The question: which of 12 crystals of space group P3m1 has a volume per atom of 12.908 Å³, within 0.600 Å³? The volume per atom is calculated with SCAN+rVV10 in VASP, for one candidate at a time. The table below gives the known mean atomic mass of each candidate.

| candidate | mean atomic mass (u) |
|---|---|
| GaInSbAs | 95.31 |
| InSiCN | 42.23 |
| Al2GaInN4 | 36.82 |
| AlGaIn4N6 | 53.34 |
| InNiAuSn | 122.30 |
| AgGaS2 | 60.43 |
| AlAgS2 | 49.74 |
| HfCuN2 | 67.51 |
| GaInSbP | 84.32 |
| Si3Ge3SnC | 54.11 |
| HgPtS2 | 114.95 |
| GeS | 52.34 |

In crystals of space group P3m1, mean atomic mass and volume per atom mostly move together. Those with a higher mean atomic mass tend to have a larger volume per atom. We choose with this in mind.

The first candidate is AlAgS2. Its volume per atom comes out at 18.048 Å³.

The result is above the target. We move to Al2GaInN4, with a lower mean atomic mass of 36.82 u. Its result is 11.805 Å³.

Drawing a straight line through the last two results suggests a mean atomic mass of about 39.10 u. Next is InSiCN, which comes nearest with 42.23 u. It returns 12.510 Å³.

So this crystal is the one sought. We stop here.